To find at which biaxial strain in the (001) plane the in-plane stress of ZrTiGe2 (Pmma) comes to 4.14 GPa, within 0.50 GPa, we ran calculations with PBE in SIESTA. Runs are possible at -2, -1, +1 and +2 % and at no other setting.

The first run, at -2 %, gives -5.45 GPa. The value so far is too low. Since more stretching needs more tensile stress, the next run moves to +1 %, which gives 2.36 GPa. A straight line through the last two runs reaches the target at about +1.7 %. The nearest available setting is +2 %, which gives 3.81 GPa. With this result inside the tolerance, the search for 4.14 GPa is complete after three runs.